PBEsol calculations in CP2K 2026.2 are used to find at which biaxial strain in the (001) plane the density of PtSn4 (Ccce) equals 8.95 g/cm³, within 0.01 g/cm³. The accessible settings are limited to 0, +0.5, +1 and +1.5 %, and no intermediate values can be run.

The search starts at 0 %, which gives 9.02 g/cm³.
It is known that stretching a crystal usually lowers its density. With the current value too high, the search moves to +1 %, and the run returns 8.90 g/cm³.
From a linear estimate through the last two runs, the target lies near +0.58 %. The run at +0.5 %, the closest available, gives 8.96 g/cm³.
That result lies within the tolerance, so the search stops here after three runs.

In order of execution, the runs discussed so far are summarized below.

| strain (%) | density (g/cm³) |
|---|---|
| 0 | 9.02 |
| 1 | 8.90 |
| 0.5 | 8.96 |